We search 17 crystals of space group I-4m2 for a Debye temperature of 528.1 K. The tolerance is 20.0 K. Candidates are calculated one after the other with PET-MAD-S 1.6 in UPET. Earlier calculations give the mean nearest-neighbour distance of each candidate:

| candidate | mean nearest-neighbour distance (Å) |
|---|---|
| Al8Sb4AsP3 | 2.4849 |
| V3W2C5 | 1.9742 |
| AlGa4Sb5 | 2.6608 |
| Al3AsP2 | 2.3922 |
| Ga2InN3 | 1.9921 |
| GaIn2Sb3 | 2.7549 |
| Al8Sb4As3P | 2.5145 |
| Al2GaSbAs2 | 2.5093 |
| InSi2SbO8 | 1.7074 |
| LiTa2InN4 | 2.1737 |
| MgZn4O5 | 1.9703 |
| AlGa4As5 | 2.4556 |
| Al5As2P3 | 2.4010 |
| Cd5TeSe4 | 2.6799 |
| Mg5TeSe4 | 2.6059 |
| AlGa4P5 | 2.3613 |
| CaMgNF | 2.2475 |

For crystals of space group I-4m2, mean nearest-neighbour distance and Debye temperature mostly move in opposite directions in earlier results. A larger mean nearest-neighbour distance therefore suggests a lower Debye temperature.

1. For AlGa4P5, the first candidate, the Debye temperature is 435.1 K.
2. Since this is too low, a crystal with a smaller mean nearest-neighbour distance is taken next: LiTa2InN4, with a mean nearest-neighbour distance of 2.1737 Å, which gives 532.6 K.

LiTa2InN4 gives 532.6 K and so meets the target of 528.1 K after two runs.